## Finding a crystal with a chosen electron affinity among films that contain oxygen

Out of 11 films that contain oxygen, I looked for one with an electron affinity of 4.6 eV, within 0.1 eV. Each candidate was calculated in turn using PBE in VASP.

The following table shows the band gap of each candidate, which was obtained in earlier calculations.

| candidate | crystal structure | film | band gap (eV) |
|---|---|---|---|
| AlInO3(10-10) | P6_3/mmc | 11.4 Å | 1.194 |
| ZrHfO4(010) | P2_1/c | 9.8 Å | 4.045 |
| LiNbO3(10-11) | – | 9 Å, O at the surface | 3.661 |
| LaOF(110) | half-Heusler | 6.1 Å | 3.334 |
| MgZnCdO3(11-20) | P3m1 | 7.9 Å | 0.900 |
| GdH3O3(0001) | P6_3/m | 3.6 Å | 3.892 |
| AlNO4(100) | I-4 | 6.9 Å | 2.300 |
| HfVO4(110) | I4_1md | 4.7 Å | 0.206 |
| HfO2(001) | P2_1/c | 7.9 Å | 4.298 |
| ZrWN2O2(010) | Pc | 5.1 Å | 2.238 |
| NbBO4(110) | I4_1/amd | 6.7 Å | 2.723 |

The choice of candidates was guided by earlier results for films that contain oxygen, in which a larger band gap is mostly accompanied by a smaller electron affinity.

First, GdH3O3(0001) was calculated, and the result is 1.6 eV. The value is below the target, so the next candidate has a smaller band gap. This is MgZnCdO3(11-20) (0.900 eV), which gives 4.2 eV. The last two results give a linear estimate of about 0.440 eV for the band gap. Among those left, HfVO4(110) comes nearest at 0.206 eV, and its result is 4.6 eV. The result is within the tolerance of the target, which means this is the crystal being looked for. The search took three runs.